## The effective hole mass of crystals of space group Pnma and the choice of a candidate

Calculations with PBEsol in GPAW, made for one candidate at a time, are to find which of 9 crystals of space group Pnma has an effective hole mass of 1.01 mₑ, within 0.04 mₑ. The table below lists the minimum direct gap of each candidate, taken from calculations made earlier.

| candidate | minimum direct gap (eV) |
|---|---|
| V2PbO6 | 2.02 |
| PbF2 | 4.40 |
| ZnSiO3 | 3.73 |
| BaF2 | 7.01 |
| NaCaI3 | 3.45 |
| BaCl2 | 4.86 |
| CsBaI3 | 3.61 |
| TlPbBr3 | 2.47 |
| MgSiO3 | 5.92 |

The choice of candidates rests on earlier results for crystals of space group Pnma: in these, a larger minimum direct gap usually comes with a larger effective hole mass.

PbF2 is taken first, with a result of 1.64 mₑ.

Too high a result calls for a smaller minimum direct gap. The choice falls on TlPbBr3, whose minimum direct gap is 2.47 eV, and it gives 0.65 mₑ.

A straight line through the last two results suggests a minimum direct gap near 3.17 eV. NaCaI3, at 3.45 eV, is the nearest remaining candidate and yields 1.04 mₑ.

It is thus the crystal that was looked for.